The question here is at which pressure the static permittivity of Rb2S (antifluorite) reaches 5.41, within 0.04. We answer it with LDA calculations in VASP. Only the following settings are available for runs: 0, 2, 4, 6 and 8 GPa.

Our first setting is 8 GPa, which gives 5.08. With the first run at the end of the range already too low, every remaining candidate lies on one side. The workflow picks 4 GPa and obtains 5.23. Drawing a straight line through the last two points puts the target near −0.8 GPa. We run at 0 GPa, the closest setting we can use, and get 5.91. The target lies between the results at 0 GPa and 4 GPa, so we try 2 GPa, which sits between them. It gives 5.43. This meets the target within the tolerance. The search took four runs in total. An interpolation between the calculated points puts exactly 5.41 at around 2.20 GPa.